We vary the pressure for H4CSN2 (Pmc2_1). The goal is a band gap of 3.11 eV, within 0.02 eV. The calculations use LDA in VASP. The structures used here come from an earlier relaxation with HSE06+D3. The runs are limited to 0, 1, 2 and 4 GPa.

At 0 GPa, the first run gives 3.22 eV. The first run used the setting at one end of the range, and its result was too high. Only settings on one side of it are left. The next run uses 1 GPa. It gives 3.12 eV. This value is close enough to the target. No further runs are needed.